### Which of the crystals of four elements has the wanted maximum zone-centre phonon frequency without LO shift?

MACE-MPA-0 calculations in MACE 0.3.16, done one candidate at a time, are used to find which of 11 crystals of four elements has a maximum zone-centre phonon frequency without LO shift within 20 cm⁻¹ of 552 cm⁻¹.

Earlier calculations provide the mean nearest-neighbour distance of all candidates, listed here.

```
candidate   structure  mean nearest-neighbour distance (Å)
ScTaAlGa         Pmm2                                 2.82
CoNi2RuGe4         Pm                                 2.39
La2YTi3O9       P-3m1                                 2.11
Ti2MnPbO6      P4/mmm                                 2.11
Ti2TaWN4         P3m1                                 2.16
Zr2VMoN4         P4mm                                 2.11
ScZn2SbO6       Fm-3m                                 2.13
AlGaIn6S8        Amm2                                 2.51
NbPb2SbO6      P4/mmm                                 2.21
K2TaVO6        P4/mmm                                 2.11
Ga3AsPN          P3m1                                 2.21
```

The choice is guided by earlier results for crystals of four elements, in which a larger mean nearest-neighbour distance mostly goes with a lower maximum zone-centre phonon frequency without LO shift.

La2YTi3O9 is the first candidate. Its result is 669 cm⁻¹. The value is too high. NbPb2SbO6, whose mean nearest-neighbour distance is larger at 2.21 Å, comes next and gives 543 cm⁻¹. This crystal therefore meets the target of 552 cm⁻¹, and the search is complete.